Finding the strain along [001] under uniaxial stress that gives AlCuTe2 (I-42d) a desired volume per atom

We next determine the strain along [001] under uniaxial stress that gives AlCuTe2 (I-42d) a volume per atom of 27.28 Å³, within 0.01 Å³, through a series of r2SCAN calculations in VASP 6.6.1. Runs are available at -2.25, -1.5, -0.75 and 0 % and at no other settings.

The first run, at 0 %, gives 27.38 Å³.

The value so far is too high. Since stretching a crystal usually gives it more volume, the next run moved to -1.5 %, which gave 27.28 Å³. This is close enough to 27.28 Å³ to satisfy the tolerance, and the search stops at this point.